Which of 9 crystals of space group P4/mmm reaches a density of states near the Fermi level of 0.75 states/eV per atom, within 0.04 states/eV per atom? We answer this with PBE in GPAW, calculating one candidate at a time. A prior relaxation with PBEsol provides the crystal structures for these calculations. We already know the mean atomic mass of every candidate, as the following table shows.

| candidate | mean atomic mass (u) |
|---|---|
| ZnGa2SiO6 | 32.89 |
| NiPt2Os | 159.77 |
| Hf5Co4Ni | 118.69 |
| AlIrMo2 | 102.78 |
| Co5Ni2Pt3 | 99.73 |
| TaCrN2 | 65.24 |
| Sr2TaRuO6 | 55.33 |
| BaIn2SnO6 | 58.17 |
| TiTaSi2 | 71.25 |

Earlier results for crystals of space group P4/mmm show that those with a higher mean atomic mass mostly have a higher density of states near the Fermi level. This guides the choice among the candidates. The first candidate is TaCrN2, with a density of states near the Fermi level of 0.43 states/eV per atom. To raise the value, the next candidate is Co5Ni2Pt3, with a higher mean atomic mass of 99.73 u. It gives 1.28 states/eV per atom. The last two results, joined by a straight line, point to a mean atomic mass of about 78.22 u. Of the candidates left, TiTaSi2 lies closest with 71.25 u. It gives 0.58 states/eV per atom. The search ends without a match. The results so far and the rule that guides the search indicate that the wanted crystal should have a mean atomic mass between 71.25 u and 99.73 u, but no untried candidate falls in that range. The closest result is that of TiTaSi2, at 0.58 states/eV per atom.